## Searching among films with (100) faces for a chosen work function

This search asks which of 10 films with (100) faces reaches a work function of 4.48 eV, with a tolerance of 0.05 eV. The calculations use PBEsol in GPAW 26.7.0 and treat the candidates one by one. Before we start, it helps to look at what earlier calculations tell us. The following table gives the mean nearest-neighbour distance for each candidate.

| candidate | crystal structure | film | mean nearest-neighbour distance (Å) |
|---|---|---|---|
| SrCu2As2(100) | I4/mmm | 4.1 Å | 2.521 |
| MnCu2Sn(100) | Ama2 | 8.5 Å | 2.606 |
| FeCo4(100) | C2/m | 3.6 Å | 2.363 |
| CuAgSn(100) | I4/mmm | 8.2 Å | 2.626 |
| AlBP2(100) | C2/m | 17.6 Å | 2.005 |
| TiCu(100) | P4/nmm | 9.2 Å | 2.540 |
| AlSn2P3(100) | – | 12 Å, Al at the surface | 2.475 |
| PtSi(100) | Pnma | 8.4 Å | 2.390 |
| InCu2Au2Sn(100) | I4mm | 4.0 Å | 2.597 |
| CuW(100) | P4/nmm | 9.5 Å | 2.478 |

Earlier work on films with (100) faces shows a trend that helps here, since a larger mean nearest-neighbour distance tends to come with a smaller work function. Following this trend, we can pick the next candidate more sensibly. The first candidate is CuAgSn(100), and the calculation gives a work function of 4.41 eV. This is too low, so we next try a crystal with a smaller mean nearest-neighbour distance: MnCu2Sn(100), whose mean nearest-neighbour distance is 2.606 Å. It gives 4.50 eV. This crystal therefore meets the target of 4.48 eV within the tolerance, and the search stops after two runs.